Identifying one of the yttrium vacancies with a specified defect formation energy

Among 11 yttrium vacancies, a crystal with a defect formation energy of 3.0 eV is sought, within a tolerance of 0.3 eV. Each candidate is calculated in turn, with PET-OMat-S in UPET 0.3.1.

The table below lists the outward shift of the neighbours of the candidates, taken from previous calculations.

```
candidate    crystal structure                                              defect  mean outward shift of neighbours (Å)
YIn3N4                   Pm-3m                         Y vacancy, cell of 31 atoms                                 0.074
Y2TaNbO8                    P2           Y vacancy (site 1 of 2), cell of 23 atoms                                 0.176
YScInN3                   P3m1                         Y vacancy, cell of 23 atoms                                 0.133
YRh2               cubic Laves                         Y vacancy, cell of 23 atoms                                -0.061
YScAl2N4                  P2/m                         Y vacancy, cell of 31 atoms                                 0.042
YGa2N3                    P3m1                         Y vacancy, cell of 23 atoms                                -0.030
YSc2N3                  P4/mmm                         Y vacancy, cell of 47 atoms                                 0.091
YMg                      P-6m2  Y vacancy (next to 3 Mg and 9 Y), cell of 23 atoms                                -0.017
YSc2InN4                   R3m                         Y vacancy, cell of 31 atoms                                 0.129
Y2AlGa2InN6                 P1           Y vacancy (site 1 of 2), cell of 35 atoms                                 0.198
YB4                     P4/mbm                         Y vacancy, cell of 39 atoms                                 0.009
```

For yttrium vacancies, previous results indicate that the defect formation energy is mostly higher when the outward shift of the neighbours is larger. This is used to order the candidates.

The first calculation, for the Y vacancy in Y2TaNbO8, yielded 14.2 eV. The value lies above the target. The next calculation was for the Y vacancy in YGa2N3, which has a smaller outward shift of the neighbours (-0.030 Å), and the result was 4.8 eV. The straight line through the two latest results met the target at an outward shift of the neighbours of about -0.069 Å, and the Y vacancy in YRh2, at -0.061 Å, was the nearest candidate left. It gave 0.6 eV. After three runs, no crystal meeting the condition has been found. The results and the search rule together place the outward shift of the neighbours of the wanted crystal between -0.061 Å and -0.030 Å, a range that no remaining candidate occupies. Nearest to the target of 3.0 eV was the Y vacancy in YGa2N3, with 4.8 eV.